At what biaxial strain in the (001) plane does Ba2TiSnO6 (Amm2) reach a density of 6.62 g/cm³, within 0.01 g/cm³? To find out, I run calculations with PBEsol in VASP. The calculations can be set up at -1, -0.5, 0, +0.5 and +1 %, and at no other settings.

I start at +1 %, which gives 6.48 g/cm³. The value so far is too low. Since stretching a crystal usually lowers its density, the next run moves to +0.5 %, which gives 6.53 g/cm³. A straight line through the last two runs reaches the target at about -0.40 %. The nearest available setting is -0.5 %, which gives 6.62 g/cm³. The target of 6.62 g/cm³ is now met within the tolerance, so the search ends after three runs.

The runs described so far are listed below in the order in which they were done.

| strain (%) | density (g/cm³) |
|---|---|
| 1 | 6.48 |
| 0.5 | 6.53 |
| -0.5 | 6.62 |